At what biaxial strain in the (0001) plane does the volume per atom of WMoSe2S2 (P-6m2) come to 18.98 Å³ within 0.03 Å³? I determined this with PBE+D3(BJ) calculations in VASP. The available runs cover -0.75, 0, +0.75 and +1.5 % and nothing in between.

Starting at 0 %, I obtain 18.53 Å³.

With the value too low, I used what is known from physics: stretching a crystal usually gives it more volume. That pointed me to +0.75 %, and the run gave 18.76 Å³.

A linear estimate gives about +1.47 %. The nearest available setting is +1.5 %, and there the value is 18.99 Å³.

This result meets the target within the tolerance, and three runs were enough.